**Biaxial strain in the (0001) plane needed for a target minimum direct gap in AlN (wurtzite)**

At which biaxial strain in the (0001) plane does AlN (wurtzite) have a minimum direct gap of 3.6 eV, within 0.1 eV? To be answered by PBEsol calculations in VASP. Runs are available only at 0, +1.2, +2.4 and +3.6 %.

At 0 %: 4.1 eV. Result of the first run is above the target. That run already sat at the limit of the range, so the search can only move one way. +1.2 % gives 3.9 eV.

Right direction, not far enough. Next at +3.6 %: 3.4 eV. Estimate by straight line: +2.6 %. Next run at +2.4 %: 3.6 eV. The result is close enough to 3.6 eV. Search ends.